This section searches 14 crystals of space group P-3m1 for one with an isotopically pure lattice thermal conductivity at 300 K of 11.30 W/(m K), to within 0.60 W/(m K). Candidates are calculated one at a time with PET-MAD-S 1.6 in UPET. For each candidate, the Debye temperature is already known from earlier calculations. These values are listed below.

| candidate | elastic Debye temperature (K) |
|---|---|
| YAl2N3 | 792.40 |
| BaCd2As2 | 231.51 |
| CaCd2As2 | 263.38 |
| Sc2InN3 | 683.07 |
| BaCa2Sb2 | 214.67 |
| Ba3HfSn2O9 | 504.68 |
| Ba3ZrSn2O9 | 525.90 |
| Ba3TiSn2O9 | 546.95 |
| CaCd2P2 | 314.16 |
| Sr3SeS2 | 311.45 |
| AlGa2N3 | 805.47 |
| Sc2AlN3 | 934.75 |
| Lu2InN3 | 449.78 |
| Ba3SeS2 | 246.99 |

For crystals of space group P-3m1, it is known from earlier results that the Debye temperature and the isotopically pure lattice thermal conductivity at 300 K mostly rise together: those with a higher Debye temperature tend to have a higher isotopically pure lattice thermal conductivity at 300 K. This served as a guide in choosing.

1. As a starting point, YAl2N3 is calculated, giving an isotopically pure lattice thermal conductivity at 300 K of 8.12 W/(m K).
2. With the result too low, Sc2AlN3 is chosen next for its higher Debye temperature of 934.75 K. It gives 22.83 W/(m K).
3. The last two results define a straight line that reaches the target at a Debye temperature of about 823.17 K. Of the candidates not yet calculated, AlGa2N3 (805.47 K) is closest, and its result is 11.56 W/(m K).

This crystal is therefore the one that was sought, found after three runs.